# Surface energy of films that contain magnesium: locating a target value

Problem: which of 10 films that contain magnesium has a surface energy of 0.38 J/m², within 0.04 J/m²? The surface energy is calculated with r2SCAN in VASP 6.6.1, one candidate at a time.

The following table lists the mean nearest-neighbour distance of each candidate, known from earlier calculations.

```
candidate           crystal structure    film  mean nearest-neighbour distance (Å)
MgGeN2(11-20)                     R3m   9.6 Å                                1.853
Mg5ZnO6(100)                     C2/m  12.7 Å                                2.093
Mg3Zn2CdTe6(10-10)               P31m  20.1 Å                                2.691
Mg3BN3(110)                    P4/mmm   4.4 Å                                1.745
MgIr2Si(110)                  Heusler   4.2 Å                                2.526
MgCuSb(110)              half-Heusler   4.4 Å                                2.546
MgPbSeS(11-20)                  P-6m2   5.9 Å                                2.630
MgPbS2(010)                      Pmmn   8.5 Å                                2.655
MgInBr3(001)                     Pnma  22.7 Å                                2.739
KMgNiIO6(11-20)                  P312   5.2 Å                                1.956
```

For films that contain magnesium, earlier results indicate that the surface energy is mostly lower where the mean nearest-neighbour distance is larger. The choice of candidates follows this trend.

MgGeN2(11-20) is calculated first and gives 1.29 J/m². The value is above the target. The next candidate, MgPbSeS(11-20), has a larger mean nearest-neighbour distance of 2.630 Å and yields 0.56 J/m². The last result is too high, so the next candidate has a larger mean nearest-neighbour distance: MgInBr3(001), with 2.739 Å. It gives 0.08 J/m². Linear estimate: mean nearest-neighbour distance about 2.671 Å. Nearest remaining candidate: MgPbS2(010), 2.655 Å. Result: 0.27 J/m². The search ends without a match. From the results so far and the rule that guided the search, the wanted crystal should have a mean nearest-neighbour distance between 2.630 Å and 2.655 Å, but none of the untried candidates falls in that interval. The closest result was that of MgPbS2(010), at 0.27 J/m².